Screening crystals that contain gallium for a prescribed volume per atom

Calculations with PET-OMat-S in UPET are used to search 14 crystals that contain gallium for one with a volume per atom of 22.5 Å³, within 0.4 Å³. Only one candidate is calculated at a time. Values of mean atomic mass, already available for all candidates, are listed here.

| candidate | structure | mean atomic mass (u) |
|---|---|---|
| GaIr2Pb | P-6m2 | 165.34 |
| GaFe4S8 | F-43m | 42.28 |
| AlGaIn2P4 | P3m1 | 56.28 |
| Ga6As3PN2 | P31m | 58.51 |
| GaIn | C2/m | 92.27 |
| GaAgTeS | Aem2 | 84.31 |
| Al3Ga2Sb4P | R3m | 73.84 |
| SrAl3Ga | Cccm | 47.66 |
| AlGa4InAs3P3 | P1 | 61.53 |
| GaInS3 | Cm | 56.14 |
| GaInCuO4 | R3m | 44.58 |
| AlGa7As8 | P-4m2 | 69.65 |
| Ga2S3 | R-3c | 47.13 |
| Ga3InP4 | R3m | 55.99 |

Earlier results for crystals that contain gallium show that those with a higher mean atomic mass mostly have a larger volume per atom. This is used to guide the choice of the next candidate. AlGaIn2P4 is calculated first. The result is 23.6 Å³. Since the result exceeds the target, the next candidate should have a lower mean atomic mass. SrAl3Ga is chosen (47.66 u), and 22.3 Å³ is obtained. The crystal sought has thus been found, after two runs.